**Finding a set effective electron mass among crystals of three elements**

This entry searches 10 crystals of three elements for one with an effective electron mass of 0.54 mₑ, within 0.02 mₑ. Candidates are calculated one by one with PW91 in SIESTA. Band gap for each candidate, from earlier calculations:

| candidate | structure | band gap (eV) |
|---|---|---|
| Mg3CdS4 | Amm2 | 2.492 |
| NaLiS | half-Heusler | 3.067 |
| AlInAs2 | R3m | 0.335 |
| GaInO3 | R3c | 1.244 |
| BaTiO3 | cubic perovskite | 1.715 |
| CaGa2Se4 | I-4 | 2.264 |
| Ba2SO5 | C2/m | 3.275 |
| SiGeO4 | P-6m2 | 3.444 |
| KClO4 | I4_1/a | 5.038 |
| Ga2AsP | P-4m2 | 0.727 |

Among crystals of three elements, those with a larger band gap mostly have a larger effective electron mass. The search uses this.

The first candidate is KClO4. Its effective electron mass is 0.62 mₑ.

That is too high. So the next candidate has a smaller band gap: SiGeO4, with 3.444 eV. It gives 0.54 mₑ.

This is the one that was looked for, with the target of 0.54 mₑ met.